## Adjusting the biaxial strain in the (100) plane to set the volume per atom of Ta2O5 (Cmmm)

To determine at which biaxial strain in the (100) plane the volume per atom of Ta2O5 (Cmmm) comes to 13.87 Å³ (within 0.04 Å³), we performed a series of PET-MAD-S 1.6 calculations with UPET 0.3.1. Runs can be carried out only at -2, -1, 0, +1 and +2 %, with no intermediate settings.

Starting at 0 %, we obtain 13.79 Å³. It is known that stretching a crystal usually gives it more volume. As the value reached so far is too low, the search moves to the side this points to, where +2 % gives 14.15 Å³.

The target thus lies between the results at 0 % and +2 %, so the next run was made at +1 %, between the two, giving 13.97 Å³. Neither 0 % nor +1 %, which are adjacent among the available settings, brings the result within the tolerance, even though the target of 13.87 Å³ lies between their results. The closest is 0 %, with 13.79 Å³. On a straight line between the two results, the target would be reached at about +0.4 %.